Goal: a Debye temperature of 288 K (tolerance 10 K) among 11 crystals of space group R3. Method: SevenNet-l3i5 in SevenNet, one candidate per run.

For each candidate, the mean nearest-neighbour distance from earlier calculations is as follows.

```
candidate	mean nearest-neighbour distance (Å)
LiTi2SbS6	2.4512
ScTiBi2O6	2.0905
BaHfFe2O6	2.0585
ScAlGaInS6	2.4573
Zn2SiSnO6	1.8922
AlIn3O6	2.0158
ScAlGaInO6	1.9689
ScTiGa2O6	1.9683
GaIn5N6	2.0915
ScAlGaInSe6	2.6057
Mg2Zn3CdO6	2.0109
```

To choose among the candidates, I rely on earlier results for crystals of space group R3, which show that those with a larger mean nearest-neighbour distance mostly have a lower Debye temperature. My first calculation was for ScAlGaInSe6. It gave 216 K. To bring the value up, I picked LiTi2SbS6, with a smaller mean nearest-neighbour distance (2.4512 Å), and got 282 K. This is the crystal the search was meant to find, and no further candidates need checking.